For Sr2TiBr2N2 (I4/mmm), we ask which pressure gives a density of 5.504 g/cm³, with a tolerance of 0.060 g/cm³, and answer it with PBEsol runs in ABINIT 10.8.3. Runs can be performed at 0, 5, 10, 15 and 20 GPa, but not at any intermediate setting.

Starting at 20 GPa, we obtain 6.188 g/cm³. Given that pressure raises the density, we step from a result that is too high to 15 GPa. There we find 5.985 g/cm³. Drawing a straight line through the latest two points puts the target near 3.2 GPa. At 5 GPa, the closest setting, the result is 5.470 g/cm³. That result meets the target of 5.504 g/cm³ within the tolerance, and we stop after three runs.